Which thickness of a film with (0001) faces gives the wanted band gap for MgSnO3 (R-3)

The task is to find the thickness of a film with (0001) faces at which the band gap of MgSnO3 (R-3) reaches 2.91 eV, within 0.02 eV. Calculations with PBEsol in GPAW answer it. The search is limited to 4.7, 9.4, 14.1 and 18.8 Å. Runs cannot be made at any other setting.

The search starts at 18.8 Å. The result is 2.85 eV. No setting lies past the one used first. That first value was too low. The search can therefore move in one direction only. It moves to 9.4 Å, which gives 3.04 eV. The target lies between the results at 9.4 Å and 18.8 Å. The next run is at 14.1 Å, between them. It gives 2.92 eV. This is within the tolerance. The search ends.